### Screening crystals that contain boron by formation energy

This memo tracks a search through 12 crystals that contain boron for a formation energy of -0.455 eV/atom, within 0.040 eV/atom. Each candidate is run separately with PBEsol in VASP. For each candidate, the mean nearest-neighbour distance from earlier calculations is listed below.

\begin{tabular}{lrr}
\hline
candidate & structure & mean nearest-neighbour distance (Å) \\
\hline
Sr2BBrN2 & R-3m & 2.048 \\
CoW2B2 & Immm & 2.093 \\
Al2BAs3 & P3m1 & 2.267 \\
YScBN3 & P3m1 & 2.128 \\
In4BSb2P3 & Cm & 2.390 \\
GaB4N5 & R3m & 1.569 \\
TaV3B4 & Cm & 2.027 \\
Mn2InB2 & Cmmm & 2.062 \\
GaB3Sb2As2 & P3m1 & 2.178 \\
B7AsN6 & I-4m2 & 1.621 \\
Fe6CoNiB8 & C2 & 1.946 \\
FeCoB2 & Imma & 1.946 \\
\hline
\end{tabular}

Within crystals that contain boron, the formation energy is mostly higher when the mean nearest-neighbour distance is larger, based on earlier results. We lean on that here.

We start with Mn2InB2. Its formation energy is -0.241 eV/atom.

That is too high, so we move to a crystal with a smaller mean nearest-neighbour distance: Fe6CoNiB8, at 1.946 Å. It gives -0.439 eV/atom.

That matches the target of -0.455 eV/atom, and the search ends with this crystal.